### Search among carbon-doped crystals that contain nitrogen for a given substitution energy

This section searches 12 carbon-doped crystals that contain nitrogen for one with a substitution energy of 2.237 eV to within 0.090 eV, calculating the substitution energy of each candidate in turn with SevenNet-0 in SevenNet 0.13.0.

For each candidate, the change in volume per atom from earlier calculations is as follows.

```
candidate	crystal structure	defect	change in volume (%)
YSc2N3	P-3m1	C-doped, cell of 24 atoms	0.941
HfTi3N4	R-3m	C-doped, cell of 32 atoms	0.515
ZrHfTiN3	Imm2	C-doped, cell of 30 atoms	0.382
Sn3N4	P6_3/m	C-doped, cell of 28 atoms	0.935
TiSi2Ge3N8	Pm	C-doped, cell of 42 atoms	0.786
Li3N	P6/mmm	C-doped, cell of 32 atoms	3.071
HfTiN2	P4/mmm	C-doped, cell of 32 atoms	0.271
InN	wurtzite	C-doped, cell of 36 atoms	0.698
Sc5AlN6	C2/m	C-doped, cell of 24 atoms	1.628
Ti2BrN	P-6m2	C-doped, −1% biaxial strain in the (0001) plane, cell of 36 atoms	0.056
Zr3HfN4	Pmmm	C-doped, cell of 32 atoms	0.501
Y2Sc3N5	Immm	C-doped, cell of 30 atoms	0.851
```

In earlier results for carbon-doped crystals that contain nitrogen, change in volume per atom and substitution energy mostly rise together, with a larger change in volume per atom corresponding to a higher substitution energy. Candidates are chosen accordingly.

1. The first candidate is C-doped Zr3HfN4. Its substitution energy comes out as 1.210 eV.
2. The result is too low. C-doped Sc5AlN6, with a larger change in volume per atom of 1.628 %, follows and gives 3.531 eV.
3. A straight line through the last two results puts the target at a change in volume per atom of about 1.000 %. Of the remaining candidates, C-doped YSc2N3 comes nearest (0.941 %). It gives 3.116 eV.
4. This is too high, so a crystal with a smaller change in volume per atom is next: C-doped InN, with a change in volume per atom of 0.698 %. It gives 2.267 eV.

With a deviation from 2.237 eV inside the tolerance, this crystal is the one sought.